Search for the thickness of a hydrogen-capped film with (311) faces that brings the band gap of Si (diamond) to 2.92 eV, within 0.06 eV. The values are calculated with HISS in the unnamed code. The crystal structures were relaxed beforehand with a different method, HSE06. The calculations can be done at 6.6, 9.8, 13.1 and 16.4 Å and at no other setting.

Start at 9.8 Å. Result: 2.24 eV. Too low. A single run cannot tell which way to go. The next run is at 16.4 Å: 1.79 eV. Wrong direction. So 6.6 Å, on the other side, is next. Result: 2.91 eV. The target was 2.92 eV. This result is within the tolerance, so the search ends.